Using VASP with r2SCAN, we calculate the ionisation energy of 12 single layers one at a time until one comes within 0.070 eV of 5.361 eV.

The table below summarizes what earlier calculations give for the mean nearest-neighbour distance of each candidate.

| candidate | mean nearest-neighbour distance (Å) |
|---|---|
| In2Ge2S5 | 2.6129 |
| HfS3 | 2.3240 |
| Ga3TeSeS | 2.4312 |
| Pt2SnTe2Se2S2 | 2.5094 |
| GeBiSbSe4 | 2.7892 |
| SbAsTe2Se | 2.8909 |
| In2SeS | 2.5896 |
| PtSnSe4 | 2.5539 |
| Zr2Hf3S10 | 2.5462 |
| ScCl3 | 2.4964 |
| Zr2TeSeS2 | 2.6474 |
| MnBi2Te4 | 2.9995 |

Among single layers, earlier results indicate that the mean nearest-neighbour distance and the ionisation energy tend to move in opposite directions. This is used to guide the choice.

1. Starting with Zr2TeSeS2, the calculation gives 5.581 eV.
2. That is too high, so we turn to a crystal with a larger mean nearest-neighbour distance: GeBiSbSe4, whose mean nearest-neighbour distance is 2.7892 Å. It gives 5.551 eV.
3. With the result above the target, we try SbAsTe2Se, whose mean nearest-neighbour distance of 2.8909 Å is larger. Its result is 5.058 eV.

Taken together, the results and the rule behind the search suggest that the wanted crystal has a mean nearest-neighbour distance somewhere between 2.7892 Å and 2.8909 Å. Among the candidates not yet tried, there is none in that range, and so the search closes without a match. Of everything computed, GeBiSbSe4's 5.551 eV came nearest.